## Target effective hole mass for Al2O3 (C2/m): search over pressure

For Al2O3 (C2/m), the pressure giving an effective hole mass of 3.278 mₑ within 0.020 mₑ is located by calculations with PBEsol in SIESTA 5.4.2. Runs can be performed at 0, 2.5, 5 and 7.5 GPa, and at no other setting.

At 0 GPa, the first run yields 3.711 mₑ. The first run used the extreme setting at one end of the available range, and its value was already too high. Only settings on one side of it could therefore bring the value down, and the next run used 5 GPa, which gave 3.443 mₑ. Linear estimation from the last two runs places the target near 8.1 GPa. The closest available setting, 7.5 GPa, gives 3.284 mₑ. The result agrees with the target of 3.278 mₑ within the tolerance, so no further runs were made.